# Dependence of the volume per atom of Al5In (P2/m) on strain along [001] under uniaxial stress

We sought the strain along [001] under uniaxial stress at which the volume per atom of Al5In (P2/m) reaches 17.642 Å³, within 0.020 Å³, using PET-MAD-S 1.6 calculations in UPET. The accessible settings are restricted to -1.2, 0, +1.2 and +2.4 %.

The first run, at 0 %, gave 17.549 Å³.

So far the result is too low. It is known that stretching a crystal usually gives it more volume. The search therefore moves to +2.4 %. There the value is 17.689 Å³.

The last two runs define a straight line that meets the target at roughly +1.6 %. The nearest setting we could use was +1.2 %, and it gave 17.613 Å³.

No available setting meets the tolerance. The results for +1.2 % and +2.4 %, two adjacent settings, lie on either side of 17.642 Å³. The better of these is +1.2 %, giving 17.613 Å³. Interpolating linearly between them, the target would be reached at about +1.7 %.